Calculations with PBEsol, carried out in VASP 6.6.1, were used to determine the biaxial strain in the (010) plane at which the volume per atom of Ni4Si3Ge (Pm) equals 11.93 Å³ within 0.02 Å³. Results exist for the settings -3.6, -2.4, -1.2 and 0 % only. Intermediate settings were not computed.

A first calculation at 0 % gives 12.15 Å³.

As stretching a crystal usually gives it more volume, and the value obtained so far was too high, the search continued with -2.4 %. The result was 11.94 Å³. With this result the target of 11.93 Å³ is met within the tolerance, and the search ends.